Crystals that contain tin: screening for a target Debye temperature

We calculate the Debye temperature of 14 crystals that contain tin one by one with PBEsol in the unnamed code until one reaches 292.93 K within 10.00 K. Earlier calculations provide the mean nearest-neighbour distance of each candidate, listed below.

| candidate | structure | mean nearest-neighbour distance (Å) |
|---|---|---|
| Si5Sn2Pb | Cmm2 | 2.481 |
| SiGeSnPbO8 | Imm2 | 1.871 |
| CaMgSn2O6 | R3 | 2.076 |
| Si6GeSnO16 | C2 | 1.641 |
| NiPdSn4 | P4/mmm | 2.717 |
| IrSn2 | fluorite | 2.749 |
| CaCuAuSn2 | P2/m | 2.735 |
| GeSn2C | P-4m2 | 2.351 |
| Ba2Sn3O8 | C2/m | 2.146 |
| CoCuSn4 | P4/mmm | 2.683 |
| CdSn5Se6 | C2/m | 2.894 |
| Si4Sn | C2/m | 2.389 |
| CoCuAuSn | Pmmm | 2.654 |
| Si7Sn | Pmm2 | 2.378 |

Earlier results for crystals that contain tin show that those with a larger mean nearest-neighbour distance mostly have a lower Debye temperature, and this guides the choice.

Our first calculation, for Si4Sn, yields a Debye temperature of 446.06 K. We are above the target and move to a larger mean nearest-neighbour distance: CdSn5Se6, at 2.894 Å, yields 222.72 K. By linear estimate from the last two results, the target lies near a mean nearest-neighbour distance of 2.735 Å. The closest remaining candidate, CaCuAuSn2 at 2.735 Å, gives 203.26 K. The result for CaCuAuSn2 moves away from the target, against the rule of thumb, so mean nearest-neighbour distance does not decide everything. We continue the search. We are below the target and move to a smaller mean nearest-neighbour distance: Si5Sn2Pb, at 2.481 Å, yields 298.82 K. This is the crystal in question, and the search ends after four runs.